SrTiO3 (cubic perovskite): setting the band gap by changing the shear strain ε_xy

The target is a band gap of 1.81 eV for SrTiO3 (cubic perovskite), with a tolerance of 0.01 eV. The shear strain ε_xy is varied, and each setting is calculated with PBE in the unnamed plane-wave code. Only the values 0, +0.33, +0.67, +1, +1.33, +1.67 and +2 % can be sampled in the calculations.

The first run, at 0 %, gives 1.84 eV. Run one used the outermost setting, and the value came out too high. The remaining settings are all on one side. The search moved to +0.67 %. This run gave 1.81 eV. This value is close enough to the target. The search is complete after two runs.